## Selecting from crystals that contain aluminium by minimum direct gap

To find a minimum direct gap of 1.485 eV within 0.200 eV among 14 crystals that contain aluminium, candidates are calculated one at a time with LDA in VASP. Earlier calculations give the following values of mean nearest-neighbour distance for the candidates.

| candidate | structure | mean nearest-neighbour distance (Å) |
|---|---|---|
| Al2InBAs4 | Pm | 2.28 |
| Al3Ga3WO12 | R3 | 1.88 |
| YScAl2O6 | P-3m1 | 1.91 |
| SrTiAl2O6 | R32 | 1.90 |
| Al2InP3 | I-4m2 | 2.39 |
| ScAlGa2Se6 | R3 | 2.51 |
| YAlN2 | I4_1/amd | 2.03 |
| Sc2Al2InN5 | C2/m | 2.10 |
| AlBP2 | P-4m2 | 2.10 |
| YAlO3 | R32 | 1.99 |
| YAlO3 | cubic perovskite | 1.97 |
| AlAgC2O6 | R-3 | 1.46 |
| YAl3O6 | R3 | 1.89 |
| Al3BP4 | R3m | 2.20 |

The choice uses the trend found earlier for crystals that contain aluminium: a larger mean nearest-neighbour distance mostly comes with a smaller minimum direct gap.

First, Al2InBAs4 is calculated, giving 0.515 eV.

This is too low, so a crystal with a smaller mean nearest-neighbour distance follows: Sc2Al2InN5 (2.10 Å), which gives 1.502 eV.

The search therefore ends here, with this crystal as the one sought.